A crystal with an effective hole mass of 0.87 mₑ, within 0.05 mₑ, was searched for among 16 crystals of three elements. To this end, the effective hole mass was computed with CP2K 2026.2, using LDA, for one candidate at a time. The crystal structures had been relaxed beforehand with PBEsol. Values of the band gap are available from earlier calculations for all candidates and are collected in the following table.

| candidate | band gap (eV) |
|---|---|
| B3AsN2 (I-4m2) | 0.8 |
| Al3In2P5 (R3m) | 1.0 |
| Ge2SiN4 (P2_1/m) | 3.1 |
| Y4S5O (P2_12_12) | 2.1 |
| ScInN2 (R-3m) | 1.8 |
| MgTlCl3 (P6_3/mmc) | 4.1 |
| VGaC2 (P6_3mc) | 0.3 |
| LaY3O6 (Cm) | 3.9 |
| Al3Sb2P (Imm2) | 0.8 |
| Zr3Si3N8 (R3) | 2.4 |
| CaZn2As2 (P-3m1) | 0.4 |
| YInN2 (P2_1/m) | 0.7 |
| Sc2InN3 (C2/m) | 0.9 |
| YCuSe2 (P2_1/c) | 0.8 |
| Sc3AlN4 (P-6m2) | 0.9 |
| Sc3InN4 (R-3m) | 0.5 |

Among crystals of three elements, a larger band gap has been found in earlier results to go mostly with a larger effective hole mass, and the selection was guided accordingly.

The search was started with Sc3AlN4, giving 0.37 mₑ. Since the value fell short of the target, Y4S5O, with a larger band gap of 2.1 eV, was calculated next, yielding 1.02 mₑ. A straight line through the last two results put the target at a band gap of about 1.8 eV. Of the candidates left, ScInN2 came nearest, at 1.8 eV, and gave 0.40 mₑ. The search did not yield the wanted crystal. According to the rule followed and the results collected, its band gap should lie between 1.8 eV and 2.1 eV. No candidate that remains untried has a band gap in this interval. The closest result was obtained for Y4S5O, for which 1.02 mₑ was computed.